## The biaxial strain in the (0001) plane at which LaYAlGaO6 (R3) reaches a target volume per atom

The aim is to find the biaxial strain in the (0001) plane that gives LaYAlGaO6 (R3) a volume per atom of 10.909 Å³, to within 0.050 Å³. We run calculations with PBE in VASP 6.6.1 to find it. The runs are limited to -3, -1.5, 0, +1.5 and +3 %.

We begin with a run at 0 %. It gives 11.366 Å³. The value so far is too high. We know that stretching a crystal usually gives it more volume. So the next run used -1.5 %. It gave 11.132 Å³. A linear estimate from the last two runs gives about -2.9 %. The closest setting we have is -3 %. The run there gives 10.909 Å³. This is within the tolerance, and the search is finished.